Finding the strain along [11-20] under uniaxial stress that gives YScIn2N4 (R-3m) the wanted volume per atom

Goal: find the strain along [11-20] under uniaxial stress at which the volume per atom of YScIn2N4 (R-3m) is 12.566 Å³, give or take 0.020 Å³. The calculations are done with PBEsol in the unnamed plane-wave code. Runs can only be done at the following settings: -4.5, -3, -1.5 and 0 %.

At 0 %, the first calculation gives 12.610 Å³.

Given that stretching a crystal usually gives it more volume, and with the last value too high, the search moves on to -1.5 %. That run gives 12.519 Å³.

So the target of 12.566 Å³ is bracketed by two neighbouring settings, -1.5 % and 0 %, without either being close enough. The closest result is 12.610 Å³, for 0 %. A linear estimate between the two puts the crossing at about -0.7 %.